# Selection of crystals that contain selenium by band gap

Calculations with PBEsol+D3(BJ) in GPAW are used to search 11 crystals that contain selenium for a band gap of 0.5 eV, within 0.1 eV. One candidate is calculated at a time. Structural relaxation was carried out in advance with r2SCAN+D3(BJ), not with the method used for the values reported here. Each candidate is listed below together with its known mean atomic mass.

| candidate | mean atomic mass (u) |
|---|---|
| GeSnBi4Se8 (Cm) | 119 |
| CuBiSeCl2 (Cmcm) | 84 |
| Ga2In2Te2SeS (Cm) | 92 |
| Al8Te2Se3S3 (Cm) | 50 |
| Sb2Se3 (Pnma) | 96 |
| GeSn2Se5S (Cm) | 82 |
| In4Se3S (P-6m2) | 91 |
| Ga4In2SeS5 (Cm) | 62 |
| BeSe (zinc blende) | 44 |
| AlSe (C2/m) | 53 |
| In2SeS (Cm) | 85 |

Previous results for crystals that contain selenium suggest that a higher mean atomic mass is mostly accompanied by a smaller band gap. The next candidate is chosen on this basis. The search begins with GeSnBi4Se8. Its band gap is calculated as 0.2 eV. To raise the result, the next crystal has a lower mean atomic mass: Ga2In2Te2SeS, at 92 u. Its calculation gives 0.3 eV. Since the result falls short of the target, the next candidate should have a lower mean atomic mass. This is In2SeS (85 u), which gives 1.1 eV. Drawing a straight line through the two most recent results gives a mean atomic mass of roughly 90 u. Among those left, In4Se3S (91 u) is nearest and yields 0.4 eV. This crystal meets the target of 0.5 eV within the tolerance and is the one sought.